Tuning the transverse strain of SiO2 (rutile) by strain along [100] under uniaxial stress

This search aimed to find the strain along [100] under uniaxial stress that brings the transverse strain of SiO2 (rutile) to -0.127 %, within 0.030 %. All runs used PBE+D3(BJ) in CP2K. Only the settings -1, -0.5, +0.5 and +1 % were available for the runs.

Starting at -0.5 %, we obtained 0.133 %.

Because a crystal that is stretched in one direction usually shrinks across it and the last result was too high, the next setting followed directly: +1 %. Its run gave -0.286 %.

Drawing a straight line through the last two results put the target near +0.43 %. The closest setting we could use was +0.5 %. It gave -0.146 %.

That result met the target of -0.127 %, and no further runs were made.